Lattice parameter a of CoNiPt2Si4 (Pm) as a function of pressure

The aim is to find the pressure at which the lattice parameter a of CoNiPt2Si4 (Pm) reaches 5.274 Å, within 0.002 Å. Calculations with r2SCAN in VASP are used to answer this. Because the runs were restricted to 0, 1.5, 3 and 6 GPa, intermediate settings are not considered here.

At 0 GPa, the initial calculation yields 5.279 Å. Given that pressure usually shortens the lattice parameters, and that the present value is too high, the setting 3 GPa follows. Its result is 5.256 Å. With the target enclosed by the values at 0 GPa and 3 GPa, a run at the intermediate setting 1.5 GPa follows. The result is 5.267 Å. The target 5.274 Å falls between the results for 0 GPa and 1.5 GPa, which are adjacent settings. Both miss the tolerance. Closest: 0 GPa, at 5.279 Å. A straight line between the two results crosses the target near 0.6 GPa.

The runs described above are listed below in the order in which they were carried out.

| pressure (GPa) | a (Å) |
|---|---|
| 0 | 5.279 |
| 3 | 5.256 |
| 1.5 | 5.267 |